Among 14 crystals that contain boron, which one reaches a shear modulus of 130.2 GPa, within 6.0 GPa? We calculate the shear modulus with LDA in GPAW 26.7.0, candidate by candidate. The following table lists the formation energy of the candidates. All values come from earlier calculations.

```
candidate	structure	formation energy (eV/atom)
BPSe4	I-4	-0.061
TiAl2B6	R-3m	-0.359
CeB6	Pm-3m	-0.497
GaB2SbAs2	I-4m2	0.144
Al2BAs2P	I-4m2	-0.206
GaCu2BSe4	I-4	-0.289
B2PN	P3m1	-0.419
BP	wurtzite	-0.441
BN	zinc blende	-1.572
InB3P4	I-42m	-0.110
AlB3P4	P-43m	-0.228
GaB2SbAs2	P3m1	0.165
MgB2	P6/mmm	-0.147
BP	P6_3/mmc	0.025
```

We know something from earlier results. In crystals that contain boron, the shear modulus is mostly lower when the formation energy is higher. The search uses this. Starting with BPSe4, we obtain 21.3 GPa. Below the target, so we move to a lower formation energy. CeB6 (-0.497 eV/atom) yields 128.2 GPa. This crystal is the one sought. The search took two runs.